The aim is to find the share of O replaced by N that brings the lattice parameter c of BaHf2PbO6 (Pmm2) to 4.147 Å, to within 0.001 Å. Calculations use r2SCAN in VASP. The available settings are 0, 4.17, 8.33 and 16.67 %, and runs are limited to these.

At 0 %, the first result is 4.160 Å.
Starting from an extreme setting left just one direction open once the first value proved too high. Next in line is 8.33 %, which yields 4.148 Å.
Since this falls within the tolerance, no further run is needed.